At which biaxial strain in the (010) plane does WMo3Se8 (Imm2) reach an effective hole mass of 0.97 mₑ, within 0.01 mₑ? We answer that by running PBE+D3(BJ) calculations in VASP 6.6.1. We can only run it at -0.8, 0, +0.8 and +1.6 %, so those are the settings to pick from.

We start at 0 % and get 0.93 mₑ. The value is below the target, but one run doesn't tell us which way to move. At +1.6 % we get 0.81 mₑ. From a straight line through the last two runs, the target should be around -0.53 %. We run at -0.8 %, the nearest available setting, and get 0.97 mₑ. That's within the tolerance of the target, so we can stop here.